# Choosing the biaxial strain in the (001) plane for a target band gap in Ga2O3 (C2/m)

We want to know at what biaxial strain in the (001) plane the band gap of Ga2O3 (C2/m) comes to 3.260 eV, give or take 0.010 eV. To find out, we run r2SCAN+D4 in VASP. All structures used here were first relaxed with r2SCAN. The available settings are -3, -2, -1 and 0 %. Nothing in between can be computed.

Our starting point is 0 %, with a result of 3.003 eV. The first run, at the outermost setting, gave a value that is too low. With that, the search can only move in one direction. Next comes −1 %, with a result of 3.100 eV.

A straight line through the last two runs reaches the target at about −2.6 %. The nearest setting available is −3 %, which gives 3.257 eV. This is within the tolerance of the target, so the search stops here.